Target density within crystals of space group C2/m: candidate search

The density is calculated with r2SCAN in the unnamed plane-wave code for one candidate at a time, until one of 13 crystals of space group C2/m gives 1.78 g/cm³ within 0.20 g/cm³. Each candidate is listed below together with its known mean atomic mass.

| candidate | mean atomic mass (u) |
|---|---|
| Hg | 200.59 |
| Zn | 65.38 |
| In2Se3 | 93.31 |
| NbAs2 | 80.92 |
| Na | 22.99 |
| HfSiO4 | 45.10 |
| Te3As2 | 106.53 |
| MgO | 20.15 |
| NiO2 | 30.23 |
| C | 12.01 |
| P | 30.97 |
| InSe | 96.90 |
| O | 16.00 |

For crystals of space group C2/m, earlier calculations indicate that the density is mostly higher where the mean atomic mass is higher. Candidates are selected with this in mind.

1. A density of 5.74 g/cm³ is obtained for In2Se3, the first candidate.
2. This is too high, so a crystal with a lower mean atomic mass is taken next: Na, with 22.99 u. It gives 1.01 g/cm³.
3. A straight line through the last two results puts the target at a mean atomic mass of about 34.44 u. P comes nearest among those left (30.97 u) and gives 1.79 g/cm³.

The crystal sought is thus identified after three runs.